Goal: find which of 14 crystals of two elements comes to a band gap of 2.0 eV, within 0.2 eV. I ran PBE0 in VASP, one candidate after another.

The table below lists the mean atomic mass of each candidate, which was already known.

```
candidate	structure	mean atomic mass (u)
NaI	CsCl type	74.9
BaTe	rock salt	132.5
TiSi	zinc blende	38.0
NaF	rock salt	21.0
BaTe	zinc blende	132.5
SnSe2	CdI2 type	92.2
GaSb	zinc blende	95.7
KBr	R3m	59.5
LiBr	rock salt	43.4
KCl	rock salt	37.3
MgO	zinc blende	20.2
CaSe	rock salt	59.5
SrO	P6_3/mmc	51.8
GaSb	I-4m2	95.7
```

Among crystals of two elements, a higher mean atomic mass has mostly gone with a smaller band gap in earlier results, so I let that guide which candidate to try. The first candidate is KCl, and its band gap comes out as 7.2 eV. That is too high, so next is a crystal with a higher mean atomic mass: GaSb (zinc blende), with 95.7 u. It gives 1.4 eV. From a linear estimate over the last two runs, the mean atomic mass should be about 89.7 u. The closest remaining candidate is SnSe2 at 92.2 u, which gives 2.1 eV. This crystal is the match, and the search is finished after three runs.